Here the search runs over crystals, not settings: 10 crystals that contain fluorine, each calculated in turn with PBE in the unnamed code, until one has an effective electron mass of 0.62 mₑ within 0.03 mₑ.

Here is the band gap of each candidate, as found in earlier calculations.

```
candidate              band gap (eV)
MgMnF4 (P4/mmm)                 2.60
YF3 (Fm-3m)                     5.73
BiF3 (Fm-3m)                    3.95
La2AsClF2 (P4mm)                0.34
LuYSe2F2 (R-3m)                 1.80
NaGaF4 (I-4m2)                  4.65
KSrCO3F (P-6m2)                 4.10
Ba2Cd2BiAsF2 (P2_1/m)           0.40
Rb2SiF6 (Fm-3m)                 6.95
Ca3PbF8 (P4/mmm)                4.71
```

We can use a trend from earlier results: in crystals that contain fluorine, a larger band gap usually comes with a larger effective electron mass.

1. The calculation for BiF3, the first candidate, gives 0.56 mₑ.
2. This lies below the target. A crystal with a larger band gap comes next, namely NaGaF4 (4.65 eV), and the result is 0.62 mₑ.

This crystal meets the target within the tolerance, and the search ends after two runs.